The target is an effective electron mass of 0.55 mₑ, with a tolerance of 0.03 mₑ, and the candidates are 10 crystals that contain yttrium. Their effective electron mass is calculated individually with PBE in Quantum ESPRESSO. For each candidate, the table below gives the minimum direct gap obtained in previous calculations.

| candidate | structure | minimum direct gap (eV) |
|---|---|---|
| YScAl2N4 | Pm | 2.61 |
| Y2GaInN4 | P-42m | 0.47 |
| YSc2AlIn2N6 | Cm | 1.83 |
| LaYAl2O6 | I-42m | 3.69 |
| NaYSe2 | R-3m | 2.78 |
| YAl5N6 | P3m1 | 2.66 |
| LaYCu2O4 | C2/m | 2.63 |
| Y3Sc2InN6 | P3m1 | 1.05 |
| LaYSc2O6 | Pm | 3.51 |
| LaYTa2O8 | P2 | 4.21 |

Among crystals that contain yttrium, a larger minimum direct gap has mostly gone with a larger effective electron mass in earlier results, and the choice is made accordingly.

The first candidate is YScAl2N4, whose effective electron mass comes out as 0.28 mₑ. This is too low, so a crystal with a larger minimum direct gap is taken next: LaYSc2O6, with a minimum direct gap of 3.51 eV. It gives 1.13 mₑ. The last two results, connected by a straight line, point to a minimum direct gap of about 2.90 eV. The next candidate is therefore NaYSe2, whose minimum direct gap of 2.78 eV is closest. Its result is 0.53 mₑ. The crystal sought has thereby been found, after three runs in total.